## Finding the strain along [001] under uniaxial stress that gives Si2Ge3Sn (I-4m2) a wanted transverse strain

Question: what strain along [001] under uniaxial stress gives Si2Ge3Sn (I-4m2) a transverse strain of 0.268 %, within 0.030 %? Runs at several settings with PBE in CP2K answer it. The available settings are -1, -0.5, +0.5 and +1 %. Runs at other values are not possible.

Starting at +1 %, the value comes out as −0.259 %.

Current value: too low. Because a crystal that is stretched in one direction usually shrinks across it, the search moves toward +0.5 %. Result: −0.131 %.

A straight line through the last two runs reaches the target at about −1.06 %. The nearest available setting is −1 %, which gives 0.273 %.

Since this lies within the tolerance, the setting is accepted and the search ends.

The following table sets out each of these runs in the order in which it was made.

| strain (%) | transverse strain (%) |
|---|---|
| 1 | −0.259 |
| 0.5 | −0.131 |
| −1 | 0.273 |